Which of 14 crystals that contain nitrogen has a density of 14.3 g/cm³, within 0.5 g/cm³? This is answered by calculating the density of one candidate at a time, with PBE in VASP. The search uses the mean atomic mass of each candidate, already known and given in this table.

| candidate | mean atomic mass (u) |
|---|---|
| Os3N (P6_3/mmc) | 146.2 |
| SrHgN (Pmmm) | 100.7 |
| GaAlN2 (Cc) | 31.2 |
| Al2BN3 (Cm) | 17.8 |
| Ge2N (CdI2 type) | 53.1 |
| Be2HgN2 (I4/mmm) | 49.3 |
| Y2AlN3 (R-3m) | 41.1 |
| B2N (Pn-3m) | 11.9 |
| Li2GeN (Immm) | 25.1 |
| ZnSn2N2 (P4_2/mmc) | 66.2 |
| Ca3GeN (Pm-3m) | 41.4 |
| Ta4N (P-43m) | 147.6 |
| Ca2ZrN2 (Immm) | 39.9 |
| InPbN (P4/nmm) | 112.0 |

Among crystals that contain nitrogen, earlier results suggest that a higher mean atomic mass mostly goes with a higher density. The search uses this to choose the next candidate.

First, InPbN is calculated. Its density is 8.5 g/cm³. The last result is too low, so a crystal with a higher mean atomic mass is next: Ta4N, whose mean atomic mass is 147.6 u. It gives 14.3 g/cm³. It matches the target of 14.3 g/cm³, so the search ends here.